Selecting a crystal by shear modulus from crystals that contain nickel

Among 12 crystals that contain nickel, which one reaches a shear modulus of 36 GPa within 1 GPa? EAM calculations in LAMMPS test one candidate at a time.

Earlier calculations give the volume per atom of each candidate:

\begin{tabular}{lr}
\hline
candidate & volume per atom (Å³) \\
\hline
CoNi6Pd (P4/mmm) & 11.487 \\
Co2Ni6Pd3Pt (Pmm2) & 12.298 \\
Fe2CoNi (P-6m2) & 11.276 \\
Ni2PdPt (P4/mmm) & 12.798 \\
Co5Ni2Pt3 (P4/mmm) & 12.123 \\
FeNi4Pd (P-3m1) & 11.835 \\
Ta8Ni3Pt (I4\_122) & 16.020 \\
CoNiPd2 (P3m1) & 13.165 \\
CoNiPt (P3m1) & 12.212 \\
FeNi2Pd2Pt (C2) & 12.931 \\
NiAg (WC type) & 14.539 \\
Fe2CoNi2Pt3 (R3m) & 12.544 \\
\hline
\end{tabular}

Among crystals that contain nickel, a larger volume per atom has mostly gone with a lower shear modulus in earlier results, and the search uses this as a guide.

The calculation for Co2Ni6Pd3Pt comes first and yields 57 GPa. The result is too high. A crystal with a larger volume per atom follows, NiAg at 14.539 Å³, and gives 36 GPa. The result lies within the tolerance, so this crystal is the one sought. The search took two runs.